We have 15 crystals of space group R-3m to choose from. We want one with a volume per atom of 24.0 Å³, give or take 0.9 Å³. Each candidate is calculated in turn with PBE in VASP 6.6.1.

Here is the mean atomic mass of each candidate. These values are already known.

| candidate | mean atomic mass (u) |
|---|---|
| Ti2SeS | 51.69 |
| KGe2 | 61.45 |
| Na3F2 | 21.39 |
| TiIrSi4 | 58.74 |
| Mg3ZrN3 | 29.45 |
| Cs2In | 126.88 |
| MgCd3Te2 | 102.79 |
| Cd5Se | 106.84 |
| BiP2 | 90.31 |
| Sb2Br3 | 96.65 |
| Cd3S2 | 80.27 |
| AlN | 20.49 |
| Be3S5 | 23.42 |
| Mg2NCl | 24.52 |
| InAgO2 | 63.67 |

Earlier results give us a rule of thumb for crystals of space group R-3m. When the mean atomic mass is higher, the volume per atom is mostly larger too. This guides which candidate we try.

We begin with BiP2 and get 27.5 Å³.

The result is too high. We move to a lower mean atomic mass and take InAgO2 (63.67 u). It gives 15.4 Å³.

A linear estimate through the last two points gives a mean atomic mass of about 82.60 u. Among the remaining crystals, Cd3S2 is nearest (80.27 u). We get 22.0 Å³.

After three runs, the search stops here without a match. The results so far, read together with the rule that guided the search, put the wanted mean atomic mass between 80.27 u and 90.31 u. None of the untried candidates falls in that range. The closest result was for Cd3S2, at 22.0 Å³.